## Search over share of Zn replaced by Mg for a chosen band gap of ZnTe (zinc blende)

Using PBEsol+D3 in GPAW 26.7.0, I search for the share of Zn replaced by Mg that gives ZnTe (zinc blende) a band gap of 1.16 eV, with a tolerance of 0.05 eV. I took the structures from an earlier relaxation with r2SCAN. Only the following settings can be used for a run: 0, 25, 50, 75 and 100 %.

Starting at 50 %, I get 1.49 eV. This is too high. To learn which way to move, I run a second point at 75 %, which gives 1.80 eV. A straight line through the last two runs reaches the target at about 23 %. The nearest available setting is 25 %, which gives 1.27 eV. The direction was right, but the step fell short, so the next run is at 0 %. It yields 1.14 eV. The search is complete after four runs, as the result falls within the tolerance. An interpolation between the runs puts the exact value of 1.16 eV at about 3.8 %.